Among 12 crystals that contain nickel, one with a density of 8.52 g/cm³, within 0.30 g/cm³, is sought. Candidates are calculated one at a time with PBE in the unnamed code.

The table gives the mean atomic mass, already known, for every candidate.

```
candidate            mean atomic mass (u)
MgNi3Te4 (I-42m)                     88.8
Ni2PtSi3 (Pmmn)                      66.1
AlNi4 (P-6m2)                        52.4
NiPt4 (I4/m)                        167.8
Al3NiSi (P4mm)                       33.5
Ni2Cu (cubic Laves)                  60.3
Ni2Cu3 (P6_3/mmc)                    61.6
TiNi3C (Pm-3m)                       47.2
Al4Co3Ni (Pmmm)                      42.9
Al5Ni2Pd3 (P4/mmm)                   57.2
Ni2Pt (P-6m2)                       104.2
NiCu2 (P-62m)                        61.9
```

The choice rests on earlier results for crystals that contain nickel, in which a higher mean atomic mass mostly comes with a higher density. The first calculation, for Al4Co3Ni, gives 6.06 g/cm³. Too low, so the search moves to a higher mean atomic mass. Ni2PtSi3, at 66.1 u, gives 8.56 g/cm³. This crystal meets the target within the tolerance, which ends the search.